### Finding the biaxial strain in the (0001) plane at which NbInC2 (P6_3mc) reaches a target volume per atom

For NbInC2 (P6_3mc), which biaxial strain in the (0001) plane brings the volume per atom to 15.000 Å³? We accept a result within 0.030 Å³. Calculations are done with PBEsol, using SIESTA 5.4.2. The setting is limited to a fixed set. It can take -4.5, -3, -1.5 and 0 %, and nothing in between.

The first run is at 0 %. It gives 15.241 Å³. The current result is too high. We know that stretching a crystal usually gives it more volume. So we move to -3 %. The result there is 14.787 Å³. A straight line through the last two runs reaches the target at about -1.6 %. The nearest available setting is -1.5 %. It gives 15.019 Å³. This is within the tolerance. The search ends after three runs.